Selecting among crystals of space group P-3m1 by longitudinal speed of sound

This section searches 9 crystals of space group P-3m1 for a longitudinal speed of sound of 3.39 km/s, with a tolerance of 0.20 km/s. The calculations use PBEsol in VASP and proceed candidate by candidate.

For each candidate, the volume per atom is already known from previous calculations. The table below shows these values.

\begin{tabular}{lr}
\hline
candidate & volume per atom (Å³) \\
\hline
ZrPb2O6 & 12.1 \\
LiIrS2 & 15.6 \\
SrZn2P2 & 19.9 \\
Hf2SN2 & 13.9 \\
CdPb2Se3 & 26.3 \\
Y3MgTl2 & 25.9 \\
TaVC2 & 10.4 \\
Si3C & 14.5 \\
ZnPb2Te3 & 29.6 \\
\hline
\end{tabular}

Among crystals of space group P-3m1, a larger volume per atom has in earlier results mostly gone together with a lower longitudinal speed of sound. The search draws on this tendency.

A first calculation for Y3MgTl2 gives a longitudinal speed of sound of 3.64 km/s. Since the value is too high, the next candidate should have a larger volume per atom. For CdPb2Se3 (26.3 Å³), the result is 3.37 km/s. This lies within the tolerance. This crystal is the one that was sought.